### Using the biaxial strain in the (010) plane to reach a target density for Cu6SeS5 (Cm)

Here we want to know what biaxial strain in the (010) plane brings the density of Cu6SeS5 (Cm) to 5.26 g/cm³, within a tolerance of 0.01 g/cm³. Each step is a calculation with PBEsol using Quantum ESPRESSO 7.5. Keep in mind that runs can only be done at the following settings: -2.4, -1.6, -0.8 and 0 %.

To begin, a run at 0 % yields 5.17 g/cm³. So far the value is too low. Since stretching a crystal usually lowers its density, the next setting should lie on the side this points to, so we try -1.6 %. It gives 5.26 g/cm³. Here the result matches the target of 5.26 g/cm³ within the tolerance, and the search ends.